Setting the density of Pt2Si (P-62m) by strain along [0001] under uniaxial stress

The aim here is to find the strain along [0001] under uniaxial stress at which Pt2Si (P-62m) has a density of 15.692 g/cm³, give or take 0.008 g/cm³. Each run uses r2SCAN in VASP. The available settings are limited to 0, +1.2, +2.4 and +3.6 %.

We start at 0 %, which gives 15.856 g/cm³. The value so far is too high. Since stretching a crystal usually lowers its density, the next run uses +2.4 %, which gives 15.747 g/cm³. Drawing a straight line through the last two results puts the target near +3.6 %. We run the nearest available setting, +3.6 %, and get 15.689 g/cm³. That falls within tolerance, which finishes the search in three runs.